**Finding the share of Si replaced by Sn that gives SiGe (zinc blende) the desired density**

At which share of Si replaced by Sn does the density of SiGe (zinc blende) come to 5.23 g/cm³, within 0.08 g/cm³? The question was answered with r2SCAN calculations carried out in VASP. Runs are available at 0, 25, 50, 75 and 100 % and at no other settings, which means the setting in question can only be one of these.

Starting at 0 %, the calculation gives 3.93 g/cm³. The first run sat at one end of the available settings, and its value came out too low. That left settings on one side only, so the search moved to 50 %, which gave 4.90 g/cm³. Drawing a straight line through the two most recent points puts the target at roughly 67 %, and the run at 75 %, the nearest available setting, yields 5.25 g/cm³. That is close enough to 5.23 g/cm³ to fall within the tolerance, and no further runs were needed.